This entry follows a search among 10 crystals of space group P-62m that contain ruthenium for a Young's modulus of 308.39 GPa, to within 6.00 GPa. Each candidate was calculated in turn with PET-OMat-S in UPET.

The table lists the formation energy of the candidates, as obtained in earlier calculations.

```
candidate    formation energy (eV/atom)
RuWSi                            -0.237
ZrRuC                            -0.311
PdRuSi                           -0.423
NiRu2                             0.115
RuMoSi                           -0.348
Sc3Al3Ga2Ru                      -0.649
VRuSi                            -0.490
NbRuB                            -0.500
LiRuP                            -0.620
NiRuSi                           -0.357
```

The choice is guided by earlier results for crystals of space group P-62m that contain ruthenium. In these, crystals with a higher formation energy mostly also have a higher Young's modulus.

The search begins with Sc3Al3Ga2Ru, which gives 140.91 GPa.

The value falls short, which points to a crystal with a higher formation energy. Next is RuWSi (-0.237 eV/atom), giving 298.25 GPa.

The result lies below the target. We therefore moved to a higher formation energy and tried NiRu2 (0.115 eV/atom), which gives 305.13 GPa.

This crystal meets the target of 308.39 GPa and is the one we wanted. The search took three runs.